# Search over biaxial strain in the (001) plane for a target strain normal to the plane in FeCoNiPt (Pmmm)

We looked for the biaxial strain in the (001) plane at which FeCoNiPt (Pmmm) has a strain normal to the plane of 1.877 %, to within 0.200 %, using PBE in GPAW. Only the settings -2, -1, +1 and +2 % were available for the runs.

At -1 %, the first calculation gave 0.973 %. Because a crystal that is stretched in a plane usually gets thinner across it and the last result was too low, the next setting followed directly: -2 %. Its run gave 1.966 %. This was close enough to 1.877 %, which ended the search after two runs. Exactly 1.877 % would lie at about -1.91 %, interpolated between the runs.